To find a crystal with a change in volume per atom of 1.781 %, within 0.100 %, among 16 tantalum-doped crystals that contain oxygen, we calculate the change in volume per atom of the candidates one by one, with r2SCAN in the unnamed plane-wave code. For each candidate the distance to the site's neighbours is known from earlier calculations, and the values are as follows.

```json
[
  {"candidate": "SrZrO3", "crystal structure": "Pnma", "defect": "Ta-doped, cell of 40 atoms", "mean distance to neighbours (Å)": 2.02},
  {"candidate": "Hf2CO", "crystal structure": "R-3m", "defect": "Ta-doped, cell of 28 atoms", "mean distance to neighbours (Å)": 2.29},
  {"candidate": "LaVO4", "crystal structure": "P2_1/c", "defect": "Ta-doped, cell of 24 atoms", "mean distance to neighbours (Å)": 1.86},
  {"candidate": "LiNbO3", "crystal structure": "R-3", "defect": "Ta-doped, cell of 40 atoms", "mean distance to neighbours (Å)": 2.00},
  {"candidate": "WO3", "crystal structure": "Pmmn", "defect": "Ta-doped, −1% biaxial strain in the (100) plane, cell of 32 atoms", "mean distance to neighbours (Å)": 1.96},
  {"candidate": "SrTiO3", "crystal structure": "I4/mcm", "defect": "Ta-doped, cell of 40 atoms", "mean distance to neighbours (Å)": 2.64},
  {"candidate": "IrO2", "crystal structure": "P4_2/mnm", "defect": "Ta-doped, cell of 24 atoms", "mean distance to neighbours (Å)": 1.98},
  {"candidate": "InGaZnO4", "crystal structure": "R3m", "defect": "Ta-doped, cell of 28 atoms", "mean distance to neighbours (Å)": 2.03},
  {"candidate": "BaZrO3", "crystal structure": "I4/mcm", "defect": "Ta-doped, cell of 40 atoms", "mean distance to neighbours (Å)": 2.02},
  {"candidate": "CaTiO3", "crystal structure": "Pnma", "defect": "Ta-doped, cell of 40 atoms", "mean distance to neighbours (Å)": 1.97},
  {"candidate": "Ge2SnO6", "crystal structure": "C2", "defect": "Ta-doped, cell of 36 atoms", "mean distance to neighbours (Å)": 1.85},
  {"candidate": "Ba2TiRuO6", "crystal structure": "Fm-3m", "defect": "Ta-doped, cell of 40 atoms", "mean distance to neighbours (Å)": 1.98},
  {"candidate": "Sr2ZnMoO6", "crystal structure": "I4/m", "defect": "Ta-doped, cell of 40 atoms", "mean distance to neighbours (Å)": 1.98},
  {"candidate": "LuVO4", "crystal structure": "I4_1/a", "defect": "Ta-doped, cell of 24 atoms", "mean distance to neighbours (Å)": 1.86},
  {"candidate": "YVO4", "crystal structure": "I4_1/a", "defect": "Ta-doped, cell of 24 atoms", "mean distance to neighbours (Å)": 1.86},
  {"candidate": "SnO2", "crystal structure": "P4_2/mnm", "defect": "Ta-doped, cell of 24 atoms", "mean distance to neighbours (Å)": 2.01}
]
```

For tantalum-doped crystals that contain oxygen, earlier results suggest that where the distance to the site's neighbours is larger, the change in volume per atom is mostly smaller. That points us toward the next candidate. The first candidate is Ta-doped SrTiO3, and its change in volume per atom comes out as 0.254 %. The result falls short of the target. Next comes Ta-doped Hf2CO, with a smaller distance to the site's neighbours of 2.29 Å, and it gives -0.571 %. Ta-doped Hf2CO did not behave as the rule of thumb predicts, since its result moved away from the target. So the distance to the site's neighbours is not everything, and we continue. Since the value is too low, we pick a candidate with a smaller distance to the site's neighbours. That is Ta-doped Ge2SnO6, at 1.85 Å, which yields 2.459 %. The straight line through the two most recent results meets the target at a distance to the site's neighbours near 1.95 Å. So Ta-doped WO3 is next, at 1.96 Å, and it gives 0.903 %. The value falls short, so we go to Ta-doped LaVO4, whose distance to the site's neighbours of 1.86 Å is smaller. We obtain 1.758 %. With this crystal the target of 1.781 % is met, and the search ends after five runs.